For Mg6Zn2CN (P4/mmm), the biaxial strain in the (100) plane is varied until the mean nearest-neighbour distance comes to 2.337 Å within 0.002 Å. Runs use UPET with PET-OMat-S. Each run must use one of the following settings: -1.6, -0.8, 0, +0.8 and +1.6 %.

Starting at −1.6 %, the result is 2.311 Å.

The value is too low, and stretching a crystal usually moves its atoms apart. The next setting is therefore 0 %, with a result of 2.337 Å. The target is met at 0 %, with 2.337 Å.